Target for Al3Ga3Sb4As2 (Cm): band gap of 0.37 eV, tolerance 0.01 eV. The setting varied is biaxial strain in the (100) plane. Calculations use PBE in CP2K. These calculations start from structures relaxed with r2SCAN. Runs are possible only at -2.4, -1.6, -0.8 and 0 %.

Run 1: -1.6 %, result 0.28 eV.

The value falls short of the target. A probe at -0.8 % returns 0.36 eV.

Close enough to the target of 0.37 eV. Search finished.